The question is which of 10 crystals of three elements has a minimum direct gap of 1.8 eV, within 0.2 eV. The minimum direct gap is calculated with mBJ in VASP 6.6.1, one candidate at a time. The crystal structures had been relaxed with PBEsol before these calculations. The table lists the known mean atomic mass for each candidate.

```
candidate  structure  mean atomic mass (u)
Al3BSb4         Amm2                 72.35
LiNO3           R-3c                 13.79
OsSbSe        P2_1/c                130.32
ZnCdO2           R3m                 52.45
CaSO4         P6_222                 22.69
In2BP3         I-4m2                 55.56
Pb7Se5S2        C2/m                136.38
GaInN2          R-3m                 53.14
Sc2InN3         P3m1                 41.13
NaVS3            R3c                 34.02
```

Going by earlier results for crystals of three elements, those with a higher mean atomic mass mostly have a smaller minimum direct gap. This guides which one to try.

Starting with LiNO3, the result is 5.3 eV.

To bring the value down, In2BP3 is next, as its mean atomic mass is higher (55.56 u). The result is 1.0 eV.

Based on a straight line through the previous two results, a mean atomic mass of about 47.79 u should do it. That makes ZnCdO2 (52.45 u) the best choice left, and it gives 1.7 eV.

Close enough: this is the crystal that was wanted.